Which of 13 crystals of space group R-3 reaches a band gap of 1.260 eV, within 0.200 eV? To answer this, I computed the band gap of one candidate at a time with r2SCAN in the unnamed plane-wave code. Earlier calculations provide the mean nearest-neighbour distance for each of the candidates. These values are collected in the table below.

```
candidate  mean nearest-neighbour distance (Å)
MgSiSe3                                  2.502
Ba2TaBiO6                                2.177
AlGa8Ni6                                 2.418
CoPtCl6                                  2.360
TaNbH2O6                                 1.566
Y3Pt4                                    2.845
Ta6Nb                                    2.849
MgGeSe3                                  2.574
CaLa2SiO6                                1.972
Cr2S3                                    2.391
Zr3CN                                    2.289
CsAsF6                                   1.915
MgSnSe3                                  2.669
```

Earlier results for crystals of space group R-3 show that those with a larger mean nearest-neighbour distance mostly have a smaller band gap. I used this trend to guide the choice of candidates.

I began with CsAsF6 and found a band gap of 6.779 eV.

This is too high, so I turned to a crystal with a larger mean nearest-neighbour distance: Ta6Nb, whose mean nearest-neighbour distance is 2.849 Å. It gave 0.000 eV.

A straight line through the last two results puts the target at a mean nearest-neighbour distance of about 2.675 Å. Of the remaining candidates, MgSnSe3 comes closest, at 2.669 Å, and it gave 0.649 eV.

A linear estimate from the last two results places the target near a mean nearest-neighbour distance of 2.500 Å. The nearest remaining candidate is MgSiSe3, with 2.502 Å, which gave 1.118 eV.

This crystal is therefore the one I was looking for.